Calculations with r2SCAN in VASP were used to determine at which biaxial strain in the (001) plane the in-plane stress of ZnGa2S4 (I-4) came to −1.1 GPa, within 0.2 GPa. Only the settings -2, -1, +1 and +2 % were available for the runs.

A first run was made at +2 % and gave 1.3 GPa. The value so far was too high. Since more stretching needs more tensile stress, the next run used +1 %, which gave 0.7 GPa. A linear estimate from the last two runs put the target at about −2.0 %, so the next run was made at the nearest available setting, −2 %. It gave −1.6 GPa. A straight line through the last two runs reached the target at about −1.3 %. The nearest available setting was −1 %, which gave −0.8 GPa. No setting met the tolerance. The neighbouring settings −2 % and −1 % bracketed the target of −1.1 GPa, and the nearer result came from −1 %, at −0.8 GPa. Linear interpolation between them placed the target at about −1.4 %.